## Dependence of the volume per atom of HfW3S4O4 (Cmmm) on the biaxial strain in the (001) plane

The aim is to find the biaxial strain in the (001) plane at which the volume per atom of HfW3S4O4 (Cmmm) reaches 15.100 Å³, within 0.030 Å³. Calculations with PBE in VASP are used to answer this. Calculations are available only at the settings -1.5, -0.75, 0, +0.75 and +1.5 %.

A first calculation at +1.5 % gives a value of 15.507 Å³. It is established that stretching a crystal usually gives it more volume. Since the value so far is too high, the search moved to +0.75 %, where the calculation gave 15.363 Å³.

A linear estimate from the last two results places the target near -0.62 %. The closest setting that can be used is -0.75 %, and it yields 15.102 Å³. Since this value is within the tolerance of the target value, no further runs are needed.